This memo tracks a search: for CaSeO3 (Pnma), what share of Se replaced by S brings the Debye temperature to 409 K within 2 K? Each run uses MACE-MPA-0 in MACE. Keep in mind that the calculations can only be done at 25, 50, 75 and 100 %.

We start at 50 % and get 394 K. Too low so far. One run is not enough to know which way to go, so a second one at 100 % follows, giving 429 K. A linear estimate from the last two points puts the target near 71 %, so we run the closest setting, 75 %, and get 409 K. The search ends here, since this is within the tolerance. Total: three runs.